Calculations with GLLB-SC, performed in GPAW, are used to determine the shear strain between [110] and [001] at which BaSrHf2O6 (P4/mmm) attains a minimum direct gap of 6.81 eV, within 0.02 eV. These calculations used structures relaxed in advance with r2SCAN. The setting can take only the values 0, +1.5, +3 and +4.5 %, and no others are available for calculation.

Starting at +3 %, the calculation gives 6.69 eV.

This value is too low, and a single run does not show which way to go. A second run is therefore made at +4.5 %, giving 6.58 eV.

A straight line through the last two runs reaches the target at about +1.4 %. The nearest available setting, +1.5 %, gives 6.80 eV.

This result lies within the tolerance, and the search ended.